The question is at which pressure the mean nearest-neighbour distance of LiMgAs (half-Heusler) reaches 2.59 Å, within 0.01 Å. We answer it with PBEsol calculations in VASP 6.6.1. Only the settings 0, 5, 10 and 20 GPa can be used here, so any value in between has to be judged from these runs.

At 10 GPa, the result is 2.53 Å. At this point the result is too low. It is known that pressure usually brings the atoms closer together. Following that, the next run uses 0 GPa, and the value there is 2.66 Å.

The last two runs suggest, by a straight line, a setting of about 5.4 GPa. At 5 GPa, the closest available, the result is 2.59 Å. That meets the target within the tolerance, which ends the search after three runs.